This part of the data set asks at which strain along [001] under uniaxial stress the volume per atom of Ba2HfRuO6 (Fm-3m) reaches 14.190 Å³, within 0.008 Å³. The answer comes from calculations with MACE-MPA-0 in MACE 0.3.16. The settings covered by the runs are -0.75, 0, +0.75 and +1.5 %. No other settings can be checked with this data.

A first run is made at 0 %. It gives 14.091 Å³. The value so far is too low. Since stretching a crystal usually gives it more volume, the next run uses +1.5 %, which gives 14.193 Å³. That lies close enough to the target of 14.190 Å³, so no further runs are needed.